### Finding the number of layers that gives GaInS2 (R3m) its wanted minimum direct gap

We ask at which number of layers the minimum direct gap of GaInS2 (R3m) reaches 1.984 eV, within 0.060 eV, and answer this with calculations using HSE06@PBE in GPAW 26.7.0. Before these calculations, the crystal structures had been relaxed with PBE+D3(BJ). We restrict the runs to 1, 2, 3 and 4 layers, and no intermediate settings are computed.

A first run at 4 layers returns 1.699 eV.

With the first run at the edge of the range and its value too low, every remaining candidate lies on one side. The search turns to 3 layers and obtains 1.957 eV. With this result inside the tolerance, the search concludes.